Finding the biaxial strain in the (001) plane that gives CsBr (rock salt) a chosen density

We want to find the biaxial strain in the (001) plane at which the density of CsBr (rock salt) comes to 3.683 g/cm³, to within 0.010 g/cm³, and use PBE calculations in Quantum ESPRESSO for this purpose. Runs exist for -4.5, -3, -1.5 and 0 % and for no other settings, so the question has to be answered on this grid.

Our first run is at -4.5 %. It gives 3.784 g/cm³. As stretching a crystal usually lowers its density, and the present value is too high, the search moves towards -3 %. With this setting we obtain 3.689 g/cm³. This agrees with the target within the tolerance, which concludes the search.